The pressure is varied until the lattice parameter a of InB7N8 (Cmm2) equals 5.318 Å to within 0.001 Å. Each run is a calculation with rev-vdW-DF2 in Quantum ESPRESSO 7.5. The set of admissible settings is restricted to 0, 2, 4 and 8 GPa.

Starting at 0 GPa, the value obtained is 5.334 Å. With the value too high, the relation that pressure usually shortens the lattice parameters determines the side on which to continue. The run at 4 GPa returns 5.318 Å. The deviation from 5.318 Å is within the tolerance. The search is therefore complete after two runs.